For Ru (hcp), the question is which thickness of a film with (11-20) faces gives a mean nearest-neighbour distance of 2.61 Å, to within 0.01 Å. It is answered with PBE calculations in VASP. No settings other than 4.1, 5.4, 6.8 and 8.2 Å are available for calculation.

Starting at 5.4 Å gives 2.54 Å. This is too low, and one run does not show which way to move, so a second run is made at 4.1 Å. It gives 2.48 Å.

Since the step went the wrong way, 8.2 Å is tried next. It gives 2.61 Å. That meets the target of 2.61 Å within the tolerance, and the search stops after three runs.

The table below gives every run, in chronological order.

| thickness (Å) | mean nearest-neighbour distance (Å) |
|---|---|
| 5.4 | 2.54 |
| 4.1 | 2.48 |
| 8.2 | 2.61 |